I look among 12 crystals that contain indium for one with an effective electron mass of 0.12 mₑ within 0.02 mₑ, calculating each candidate in turn with PBE+D3(BJ) in VASP.

I list below the band gap of each candidate, as known from earlier calculations.

\begin{tabular}{lrr}
\hline
candidate & structure & band gap (eV) \\
\hline
In2Cd2O5 & P-3m1 & 0.43 \\
AlInPCl & R3m & 0.47 \\
Ga6In6TeSe5S6 & P31m & 0.50 \\
Ga5In3Se8 & Cm & 0.51 \\
In2NCl & R3m & 0.59 \\
Al2GaIn3Se4S2 & Cm & 1.00 \\
In2PBr & R3m & 1.15 \\
GaInSe2 & P6\_3mc & 0.40 \\
In2PCl & R3m & 1.22 \\
AlIn2B3N6 & P-6 & 2.05 \\
Y3InSe3S3 & R3m & 1.38 \\
AlIn3Se4 & P3m1 & 0.71 \\
\hline
\end{tabular}

Earlier results for crystals that contain indium show that those with a larger band gap mostly have a larger effective electron mass. I used this to choose among the candidates.

In2PCl comes first, and its effective electron mass is 0.20 mₑ.

Since the value is above the target, I choose Al2GaIn3Se4S2, whose band gap is smaller at 1.00 eV. Its result is 0.16 mₑ.

A straight line through the last two results puts the target at a band gap of about 0.78 eV. Of the remaining candidates, AlIn3Se4 comes nearest (0.71 eV), and it gives 0.11 mₑ.

This is the crystal I was looking for.